Finding the biaxial strain in the (001) plane that gives Cs4TiSnCl12 (P4/mmm) a chosen volume per atom

We want to find the biaxial strain in the (001) plane at which the volume per atom of Cs4TiSnCl12 (P4/mmm) comes to 30.584 Å³, to within 0.020 Å³, and use PBEsol calculations in CP2K for this purpose. Runs exist for -0.5, 0, +0.5 and +1 % and for no other settings, so the question has to be answered on this grid.

A first calculation at -0.5 % yields 30.088 Å³. As stretching a crystal usually gives it more volume, and the present value is too low, the search moves towards 0 %. With this setting we obtain 30.254 Å³. Drawing a straight line through the last two results, we expect the target near +0.99 %. We run the closest available setting, +1 %, and obtain 30.576 Å³. This result is close enough to the target of 30.584 Å³, and the search stops after three runs.